**Searching crystals of space group P-43m for a target band gap**

Question: which of 15 crystals of space group P-43m reaches a band gap of 1.64 eV, within 0.10 eV? I answer it one calculation at a time, with r2SCAN in VASP. The mean atomic mass is known in advance for all candidates:

```
candidate  mean atomic mass (u)
Ga3InAs4                     78
Ga4Sb3As                     90
Ga3BAs4                      65
Ga3AlN4                      37
BeCd3S4                      59
In3BAs4                      82
Ga4AsP3                      56
MgBe3S4                      22
Ga4SbP3                      62
Si7Ge                        34
Ga4As3P                      67
Ga3AlAs4                     67
Be4Te3S                      56
InB3As4                      56
GaIn3P4                      67
```

Earlier results for crystals of space group P-43m show that those with a higher mean atomic mass mostly have a smaller band gap. I use this to choose candidates. The first calculation, for Ga3BAs4, gives 0.80 eV. That is below the target. Next is Ga4AsP3, with a lower mean atomic mass of 56 u. Result: 1.58 eV. This crystal meets the target. Done after two runs.